Here we look for a crystal among 11 crystals of space group C2/m with an effective hole mass of 0.52 mₑ, within 0.06 mₑ, calculating the effective hole mass with r2SCAN in VASP 6.6.1 candidate by candidate.

The table below lists the band gap of each candidate, taken from earlier calculations.

| candidate | band gap (eV) |
|---|---|
| LaTaPb2O6 | 2.3 |
| InAlN2 | 2.1 |
| ScZn2Al2InO8 | 3.3 |
| Y3ScGa2N6 | 1.4 |
| Y2AlCu3O6 | 2.6 |
| YSc2AlInN5 | 1.5 |
| ZrHf2GeO8 | 3.0 |
| TiPt2SnS8 | 0.6 |
| ZrSi3O8 | 3.6 |
| K2BrCl | 5.3 |
| LiAsSe2 | 0.5 |

For crystals of space group C2/m, earlier results point to a simple pattern: the band gap and the effective hole mass tend to rise together. A larger band gap mostly means a larger effective hole mass, and the choice follows from that.

The search starts with InAlN2, which gives 0.59 mₑ.

That is above the target. Next comes YSc2AlInN5, with a smaller band gap of 1.5 eV, and it gives 0.73 mₑ.

YSc2AlInN5 breaks the rule of thumb, moving away from the target. So the band gap is only a rough guide, and the search goes on from here. Since the result is above the target, a crystal with a smaller band gap comes next. Y3ScGa2N6, at 1.4 eV, gives 0.49 mₑ.

That matches 0.52 mₑ within the tolerance, so this crystal is the one sought, found after three runs.